Finding the strain along [1-100] under uniaxial stress that gives MnTe (NiAs type) a chosen volume per atom

This section searches for the strain along [1-100] under uniaxial stress that brings the volume per atom of MnTe (NiAs type) to 23.891 Å³, to within 0.005 Å³, using MACE-MPA-0 calculations in MACE 0.3.16. The choice is limited to -1, -0.5, 0, +0.5 and +1 %, since these are the only settings at which runs can be made.

At 0 %, the first run yields 23.922 Å³.
It is known that stretching a crystal usually gives it more volume. As the value obtained so far is too high, the search moves to −1 %, and the result there is 23.866 Å³.
Drawing a straight line through the two latest points puts the target at roughly −0.55 %. At −0.5 %, the nearest available setting, the result is 23.894 Å³.
The target of 23.891 Å³ is met at −0.5 %, with a value of 23.894 Å³, after three runs.